Tuning the volume per atom of Co3RuSi4 (R3) by biaxial strain in the (0001) plane

This section determines the biaxial strain in the (0001) plane for which the volume per atom of Co3RuSi4 (R3) is 11.58 Å³ within 0.03 Å³. All runs use PBE in the unnamed plane-wave code. Runs are available at -2, -1, 0, +1 and +2 % and at no intermediate or further settings.

Starting at -1 %, the calculated value is 11.44 Å³. The result so far is too low. Since stretching a crystal usually gives it more volume, the next run used +1 %, which gave 11.72 Å³. A straight line through the last two runs reaches the target at about 0.0 %. The nearest available setting is 0 %, which gives 11.58 Å³. Since this is close enough to 11.58 Å³, the search is complete.

The table below records each of the runs described above in the sequence in which they were carried out.

```
strain (%)  volume per atom (Å³)
-1                         11.44
1                          11.72
0                          11.58
```